We want to find, among 13 crystals of space group P-3m1 that contain copper, one with a bulk modulus of 106 GPa (within 4 GPa). Each candidate is calculated in turn using r2SCAN in the unnamed plane-wave code.

Earlier calculations give the volume per atom for every candidate, listed below.

| candidate | volume per atom (Å³) |
|---|---|
| CuAgSn2 | 20.85 |
| AlCu2Pt | 13.41 |
| Sc3CoCu2 | 16.23 |
| Cu3Pt2 | 14.99 |
| In2CuAu | 20.42 |
| CuPdSn2 | 19.33 |
| CuAgSb2 | 21.63 |
| ScGaCu2O4 | 11.81 |
| ScAlCu2O4 | 11.31 |
| AlCu2Ru | 12.87 |
| AlCu2Ag | 13.92 |
| AlGaCu2O4 | 10.39 |
| CuAuSn2 | 20.64 |

Among crystals of space group P-3m1 that contain copper, the earlier results show a trend: a larger volume per atom mostly comes with a lower bulk modulus. This tells us where to look. First up is AlCu2Pt, and its bulk modulus is 170 GPa. This is too high. Going to a larger volume per atom leads to CuPdSn2, at 19.33 Å³, which gives 102 GPa. That is within tolerance, so this crystal is the answer to the search.